This section finds the strain along [110] under uniaxial stress that gives TiCoSb (half-Heusler) a density of 7.869 g/cm³, within 0.008 g/cm³. All runs used LDA as implemented in SIESTA. Only -2.4, -1.2, 0, +1.2 and +2.4 % are available as settings for the runs.

Starting at -2.4 %, we obtain 7.921 g/cm³. It is known that stretching a crystal usually lowers its density. The result so far was too high, so the next setting was 0 %. This gave 7.850 g/cm³. A straight line through the last two runs points to about -0.6 %. The run at -1.2 %, the nearest setting, gives 7.890 g/cm³. -1.2 % and 0 % are adjacent settings, and the target of 7.869 g/cm³ falls between their results. Neither result lies within the tolerance. The search therefore ends without a match. The nearest result is 7.850 g/cm³, from 0 %. By linear interpolation, the target would be reached near -0.6 %.

We list the runs in the table below. They appear in the order in which they were made.

| strain (%) | density (g/cm³) |
|---|---|
| -2.4 | 7.921 |
| 0 | 7.850 |
| -1.2 | 7.890 |